Targeting a prescribed Young's modulus of BP (zinc blende) via the share of B replaced by Al

Objective: the share of B replaced by Al at which BP (zinc blende) has a Young's modulus of 221 GPa, to within 10 GPa. Method: PBEsol as implemented in Quantum ESPRESSO 7.5. Calculations are available only at the following settings: 0, 33.3, 66.7 and 100 %.

At 0 %, the initial calculation yields 371 GPa.

With the first result, obtained at the end of the range, exceeding the target, the remaining candidates all lie on one side. 33.3 % follows and yields 226 GPa.

As this is within tolerance of the target value, no further runs are needed.